### Selection among crystals with the zinc-blende structure by longitudinal speed of sound

Among 10 crystals with the zinc-blende structure, one with a longitudinal speed of sound of 3.41 km/s, within 0.10 km/s, was searched for by calculating candidates one by one with optB88-vdW in SIESTA.

The mean atomic mass of each candidate is already known and listed below.

| candidate | mean atomic mass (u) |
|---|---|
| InAs | 94.87 |
| AlN | 20.49 |
| HgTe | 164.09 |
| GaN | 41.87 |
| InSb | 118.29 |
| CdTe | 120.00 |
| CdS | 72.23 |
| CdSe | 95.69 |
| InP | 72.90 |
| AlSb | 74.37 |

Guided by earlier results for crystals with the zinc-blende structure, candidates were chosen on the basis that a higher mean atomic mass mostly goes with a lower longitudinal speed of sound among them.

1. For AlN, the first candidate, the calculated longitudinal speed of sound is 10.49 km/s.
2. With the value above the target, we turned to HgTe, whose mean atomic mass is higher at 164.09 u, giving 2.91 km/s.
3. The result falls short of the target. Moving to a lower mean atomic mass, we calculated InSb (118.29 u) and obtained 3.38 km/s.

Since its value matches the target of 3.41 km/s within the tolerance, this crystal is the one that was looked for.